The search described here concerns the biaxial strain in its plane at which the mean nearest-neighbour distance of InTe (single layer) attains 2.819 Å, allowing a deviation of 0.001 Å. It relies on calculations with PET-OMAD-S, run in UPET. Only the settings -1, 0, +1 and +2 % are accessible to calculation.

The search begins at 0 %, where the result is 2.805 Å.

The result so far is too low. The relation that stretching a crystal usually moves its atoms apart determines the side on which the search continues, and the calculation at +1 % yields 2.812 Å.

Drawing a straight line through the two most recent runs gives an estimate of about +2.0 %. Of the available settings, +2 % lies nearest, and the run there gives 2.819 Å.

With this result the target of 2.819 Å is met within the tolerance, and the search is complete.